### Setting the minimum direct gap of Pb4TeSeS2 (Pm) by biaxial strain in the (100) plane

At which biaxial strain in the (100) plane does the minimum direct gap of Pb4TeSeS2 (Pm) reach 0.473 eV, within 0.010 eV? Calculations with PBE in VASP 6.6.1 are used to find out. Structure relaxation was done separately, with rev-vdW-DF2, ahead of the calculations reported here. For this, the options are 0, +0.75, +1.5 and +2.25 %, with nothing outside that list.

The first run, at 0 %, gives 0.402 eV. Run one used an extreme setting, and its value was too low. That leaves settings on one side only, and +1.5 % comes next, giving 0.575 eV.

Using a straight line through the two latest runs, the estimate is about +0.62 %. The nearest setting available is +0.75 %. Result: 0.479 eV. Close enough to 0.473 eV, so no further runs are needed.

The table below lists every run described above, in the order in which it was made.

| strain (%) | minimum direct gap (eV) |
|---|---|
| 0 | 0.402 |
| 1.5 | 0.575 |
| 0.75 | 0.479 |